**Which thickness of a film with (110) faces yields the wanted mean nearest-neighbour distance in SnSiO4 (I4_1/amd)**

At what thickness of a film with (110) faces does the mean nearest-neighbour distance of SnSiO4 (I4_1/amd) reach 1.688 Å, within 0.001 Å? Calculations with rigid-ion Morse in LAMMPS 22 Jul 2025 answer this. Runs are possible only at 4.6, 7, 9.3 and 11.6 Å.

We start at 4.6 Å and get 1.702 Å. The value from the first run is too high. That run used an extreme setting, so every remaining setting lies on one side. We try 7 Å next and get 1.695 Å. The direction was right, the step too small. Next is 9.3 Å, which gives 1.691 Å. The last step went the right way, but not far enough. We go further, to 11.6 Å, and get 1.688 Å. Close enough to the target of 1.688 Å. The search ends after four runs.